This search looks for the thickness of a film with (110) faces that gives BaTe (rock salt) a band gap of 2.2 eV. The tolerance is 0.1 eV. Each run uses HSE06 in VASP. Relaxation of the structures was done first, with PBEsol. The search is limited to 4.9, 9.8, 14.7 and 19.7 Å. Runs cannot be made at any other setting.

The first run is at 19.7 Å. It gives 1.9 eV.

Run one sat at the edge of the available settings. It came out too low. The remaining candidates all lie on one side. Next is 9.8 Å. Its value is 2.2 eV. That is close enough to 2.2 eV. No further runs are needed.